### Selecting from crystals that contain barium by mean nearest-neighbour distance

The task is to find, among 11 crystals that contain barium, a crystal whose mean nearest-neighbour distance is 2.66 Å, with a tolerance of 0.04 Å. Each candidate is calculated in turn using PBEsol in VASP.

The candidates, with their known mean atomic mass, are listed in the following table.

\begin{tabular}{lrr}
\hline
candidate & structure & mean atomic mass (u) \\
\hline
Ba2YTaF12 & C222 & 48 \\
BaCO3 & R3m & 39 \\
Ba2FeNiF8 & Cm & 45 \\
Ba6SiSnO10 & I-42m & 63 \\
Ba2HfTiSe6 & P-3m1 & 97 \\
BaPd2P2 & I4/mmm & 82 \\
Ba3HfSnO7 & I4mm & 68 \\
BaZnFeH6 & F-43m & 29 \\
BaMgS2 & R-3m & 56 \\
BaMnO3 & P6\_3mc & 48 \\
BaTaS3 & P6\_3/mmc & 83 \\
\hline
\end{tabular}

The choice is guided by earlier results for crystals that contain barium, in which those with a higher mean atomic mass mostly have a larger mean nearest-neighbour distance as well. The first candidate is BaZnFeH6, whose mean nearest-neighbour distance comes out as 1.80 Å. As the result lies below the target, the next choice is Ba3HfSnO7, with a higher mean atomic mass of 68 u. It gives 2.24 Å. Since the value falls short of the target, the next candidate should have a higher mean atomic mass. This is Ba2HfTiSe6, at 97 u, which yields 2.76 Å. The last two results, taken on a straight line, point to a mean atomic mass of about 91 u. We therefore take BaTaS3, whose mean atomic mass of 83 u is nearest, and obtain 2.66 Å. That matches the target, 2.66 Å, and the search ends here.